Target: a Debye temperature of 431.3 K, within 10.0 K. The candidates are 8 crystals that contain arsenic. Their Debye temperature is calculated one by one with LDA in CP2K.

The mean nearest-neighbour distance of every candidate is known from earlier calculations. It is listed below.

```
candidate           mean nearest-neighbour distance (Å)
In4SbAsP2 (P-42m)                                 2.593
As4Te4SeS (P2/m)                                  2.749
Al3BAs2P2 (Pmm2)                                  2.269
AsPTe2Se (R3m)                                    2.731
GaAl3As4 (P-43m)                                  2.437
B2AsN (P-4m2)                                     1.757
Al2GaSb2As (Cm)                                   2.509
Al3GaSb2As2 (Cmm2)                                2.507
```

Earlier results for crystals that contain arsenic show a trend. Those with a larger mean nearest-neighbour distance mostly have a lower Debye temperature. This guides the choice. The rule applies only to crystals that contain arsenic. In4SbAsP2 is calculated first. Its Debye temperature is 248.6 K. The result is too low. Next comes GaAl3As4, with a smaller mean nearest-neighbour distance of 2.437 Å. Its value is 378.5 K. A linear estimate from the last two results points to a mean nearest-neighbour distance near 2.374 Å. The closest candidate left is Al3BAs2P2, with 2.269 Å. Its result is 498.6 K. In total, three runs were made. None produced the wanted crystal. Judging by the results and the guiding rule, the mean nearest-neighbour distance sought lies between 2.269 Å and 2.437 Å. No remaining candidate has a mean nearest-neighbour distance in that span. The closest value, 378.5 K, belongs to GaAl3As4.